Target: a minimum direct gap of 1.55 eV for GeBi2Te2S2 (single layer), to within 0.01 eV. Variable: strain along the line at right angles to a shortest lattice vector under uniaxial stress. Calculations: HSE06, VASP. The calculations used structures previously relaxed with PBEsol. Calculations are available only at 0, +0.8, +1.6 and +3.2 %.

The search begins at 0 % with a result of 1.62 eV.

Run 1 was placed at a boundary setting and returned a value above the target. All remaining candidates lie on one side of it. The next run, at +1.6 %, returned 1.55 eV.

This is within the tolerance of the target, and the search ends.